Search for BeS (zinc blende): at what pressure is the band gap equal to 2.93 eV, within 0.01 eV? Each run is a PBE+D4 calculation in VASP. Runs are available only at 0, 3, 6 and 9 GPa.

First run: 0 GPa, giving 3.08 eV.

The first run sat at an extreme setting and came out too high. That leaves settings on one side only. 3 GPa is next. It gives 3.01 eV.

The last two runs, joined by a straight line, point to about 6.4 GPa. The closest available setting is 6 GPa, which gives 2.95 eV.

The last step went the right way, but not far enough. The next run is at 9 GPa, further on. It gives 2.88 eV.

Neither 6 GPa nor 9 GPa gives a result within the tolerance, though 2.93 eV lies between the two. The best available is 6 GPa, which gives 2.95 eV. Interpolating linearly gives about 6.9 GPa for the target.